# Screening crystals of space group Pmm2 for a target maximum zone-centre phonon frequency without LO shift

Calculations with MACE-MPA-0 in MACE 0.3.16 are run on 15 crystals of space group Pmm2 in turn. The aim is a maximum zone-centre phonon frequency without LO shift of 583 cm⁻¹. The tolerance is 30 cm⁻¹. The table below gives the known mean nearest-neighbour distance of each candidate. The values are taken from earlier calculations.

| candidate | mean nearest-neighbour distance (Å) |
|---|---|
| TaAlCo5Ru | 2.533 |
| Zr3NbO8 | 2.064 |
| Mg6Te2SeS3 | 2.572 |
| CoIrAsP | 2.382 |
| Ga6Bi5Sb | 2.734 |
| Mn2Ni6Pd3Pt | 2.584 |
| In5BN6 | 1.973 |
| Zr4Hf3Pb | 3.143 |
| TiTaCo5Ru | 2.562 |
| ZrTi2VSi8 | 2.503 |
| Be3CdTe3Se | 2.426 |
| VWCN | 2.118 |
| ZrTiGe2O6 | 1.969 |
| AlCuRu2 | 2.612 |
| AgPt2IrMo4 | 2.732 |

Earlier results cover crystals of space group Pmm2. They show that a larger mean nearest-neighbour distance mostly comes with a lower maximum zone-centre phonon frequency without LO shift. The workflow uses this to pick candidates. The first candidate is Zr4Hf3Pb. Its maximum zone-centre phonon frequency without LO shift comes out as 126 cm⁻¹. This result is too low. The next candidate therefore has a smaller mean nearest-neighbour distance. It is ZrTi2VSi8, with a mean nearest-neighbour distance of 2.503 Å. Its result is 422 cm⁻¹. From the two latest results, a linear estimate puts the target at a mean nearest-neighbour distance of 2.155 Å. The next candidate is VWCN, whose mean nearest-neighbour distance is 2.118 Å. The calculation gives 489 cm⁻¹. Since the value is too low, the next crystal needs a smaller mean nearest-neighbour distance. In5BN6 has a mean nearest-neighbour distance of 1.973 Å. Its calculated value is 936 cm⁻¹. The last two results define a straight line in mean nearest-neighbour distance. This line meets the target near 2.088 Å. Zr3NbO8 is nearest to that, at 2.064 Å, and gives 650 cm⁻¹. No crystal meeting the target of 583 cm⁻¹ was found. The search rule and the computed results narrow the mean nearest-neighbour distance to the range from 2.064 Å to 2.118 Å. None of the candidates not yet computed lies within that range. The closest computed value was 650 cm⁻¹, for Zr3NbO8.